We searched for the share of Se replaced by S that brought the lattice parameter a of PbSe (single layer) to 4.2405 Å, to within 0.0080 Å, using PBE calculations in GPAW. Only a fixed set of settings was available for the simulations: 0, 25, 50, 75 and 100 %.

Starting at 75 %, the calculation returned 4.2900 Å. That was too high, and a single run could not show which way to go, so a second run followed at 100 %. It gave 4.2430 Å. That was close enough to 4.2405 Å, and the search ended after two runs.